This memo covers a search through 8 crystals of space group P-6m2 for a bulk modulus of 186.1 GPa, with a tolerance of 5.0 GPa. I run PET-OMat-S calculations in UPET on one candidate at a time.

For each candidate, the mean nearest-neighbour distance is known from earlier calculations:

| candidate | mean nearest-neighbour distance (Å) |
|---|---|
| Ni2CuMo | 2.54 |
| TaVN2 | 2.14 |
| Mg2PCl | 2.60 |
| LiZr4AlC2 | 2.51 |
| LaInGe | 2.93 |
| Zr3Hf2Ga | 3.06 |
| TaMn6Al3As3 | 2.54 |
| Ti6NbCrC4 | 2.24 |

Earlier results for crystals of space group P-6m2 show that those with a larger mean nearest-neighbour distance mostly have a lower bulk modulus. This relation guides the choice among the candidates. First run: LiZr4AlC2, giving 65.7 GPa. The value lies below the target, which points to a smaller mean nearest-neighbour distance. The next candidate is TaVN2, with 2.14 Å, and it yields 321.4 GPa. A straight line through the last two results puts the target at a mean nearest-neighbour distance of about 2.34 Å. Of the remaining candidates, Ti6NbCrC4 comes nearest (2.24 Å), and it gives 183.8 GPa. This is the crystal I was looking for, so the search ends here.